On the pressure required for a given volume per atom of SrAl2Si2 (P-3m1)

For SrAl2Si2 (P-3m1), the pressure is sought at which the volume per atom comes to 22.3 Å³, within 0.1 Å³. Each run is a calculation with r2SCAN in GPAW. The set of settings at which calculations were possible is limited to 0, 1, 2 and 3 GPa.

At 0 GPa, the initial run yields 22.7 Å³. The search has so far produced a value that is too high. As pressure lowers the volume per atom, the next run is made at 1 GPa, which returns 22.3 Å³. The target is thus reached within the tolerance, and the search ends here.